## Biaxial strain in the (0001) plane and the band gap of ScAlInN3 (P3m1)

For ScAlInN3 (P3m1), which biaxial strain in the (0001) plane gives a band gap of 1.629 eV, within 0.002 eV? Each run is a PBEsol calculation in VASP. Only the following settings are available: -1, -0.5, 0, +0.5 and +1 %.

The search begins at -1 %, with a result of 1.552 eV. A value that is too low at an end setting leaves one direction open. The search takes that direction. -0.5 % gives 1.606 eV.

Go further in the same direction. At +0.5 %, the result is 1.626 eV. The value moved toward the target but did not reach it. A run further on, at +1 %, gives 1.634 eV. No setting reaches 1.629 eV within the tolerance. The two neighbouring settings +0.5 % and +1 % give results on either side of it. Of these, +0.5 % is closer, with 1.626 eV. Drawing a straight line between the results gives roughly +0.69 %.